The task is to identify, from 12 crystals of space group Pnma, a crystal whose minimum direct gap equals 1.288 eV within 0.100 eV. I proceed candidate by candidate, calculating the minimum direct gap with r2SCAN in VASP.

The following table summarises the mean nearest-neighbour distance of each candidate, taken from calculations carried out earlier.

| candidate | mean nearest-neighbour distance (Å) |
|---|---|
| InPO4 | 1.6212 |
| CaCo2O4 | 1.9711 |
| CsPbI3 | 3.3369 |
| FeSb2S4 | 2.3653 |
| SrHfO3 | 2.1667 |
| Bi2Se3 | 2.7692 |
| KNaTe | 3.2640 |
| GaPO4 | 1.5870 |
| SrZrO3 | 2.1867 |
| AlSiP3 | 2.2546 |
| GaPbBO4 | 1.6652 |
| AlPO4 | 1.5724 |

My choice is guided by earlier results for crystals of space group Pnma, in which those with a larger mean nearest-neighbour distance mostly show a smaller minimum direct gap.

1. I began with GaPO4, for which the minimum direct gap comes out as 4.702 eV.
2. The result is above the target. Moving to a larger mean nearest-neighbour distance, I took Bi2Se3, at 2.7692 Å, which gives 1.272 eV.

This is the crystal I was looking for, so the search ends here, after two runs.